The goal is a minimum direct gap of 5.48 eV, within 0.02 eV, for TiSiO4 (C2). The setting to adjust is the biaxial strain in the (001) plane, and each run uses HSE06+D3(BJ)-ATM in the unnamed code. Structures were not relaxed with the method used here but earlier, with PBEsol. Runs can only be set up at the following settings: -1, 0, +1 and +2 %.

The search begins at 0 %, which gives 5.71 eV.

At this point the result is too high, but one run cannot show the direction. A second run at +1 % yields 5.61 eV.

Taking a straight line through the last two points, the target falls at about +2.3 %. Running at the nearest setting, +2 %, gives 5.49 eV.

This result lies within the tolerance, and the search ends here.